### Finding the biaxial strain in the (001) plane at which YHfC4 (Pmmm) reaches a set density

The task is to find the biaxial strain in the (001) plane at which YHfC4 (Pmmm) has a density of 8.59 g/cm³, within 0.01 g/cm³. The runs use PBEsol in VASP. Only the following settings are available: -1, -0.5, 0, +0.5 and +1 %.

The first run, at 0 %, gives 8.66 g/cm³. The value so far is too high. Since stretching a crystal usually lowers its density, the next setting is +1 %, which gives 8.52 g/cm³. A straight line through the last two runs reaches the target at about +0.50 %. The nearest available setting is +0.5 %, which gives 8.59 g/cm³. This is within the tolerance, so the search ends here.